Finding a crystal with a wanted density among crystals of space group P3m1 that contain nitrogen

We want to find, among 13 crystals of space group P3m1 that contain nitrogen, one with a density of 3.7 g/cm³ give or take 0.2 g/cm³. Each candidate is calculated in turn using UPET 0.3.1 with PET-MAD-S 1.6. For every candidate the mean atomic mass is known in advance, as shown here.

| candidate | mean atomic mass (u) |
|---|---|
| TaWN2 | 98.20 |
| Ga6PN5 | 43.28 |
| Al2Ga3InN6 | 38.50 |
| Zr2MoCN2 | 53.07 |
| CdGeBiN | 102.01 |
| Y3Al2BN6 | 34.63 |
| Sc3AlIn2N6 | 39.63 |
| Al3Sb2N | 56.41 |
| TiWCN | 64.43 |
| ZnSiN2 | 30.37 |
| YSc4BN6 | 30.30 |
| HgSiN2 | 64.17 |
| YGaIn2N4 | 55.54 |

Earlier results for crystals of space group P3m1 that contain nitrogen show that those with a higher mean atomic mass mostly have a higher density. This guides which candidate to try next.

The first candidate is Al2Ga3InN6, and its density comes out at 5.5 g/cm³.

Too high, so we pick a candidate with a lower mean atomic mass. YSc4BN6 has 30.30 u and gives 3.7 g/cm³.

Since the value is within the tolerance, this is the crystal the search was meant to find.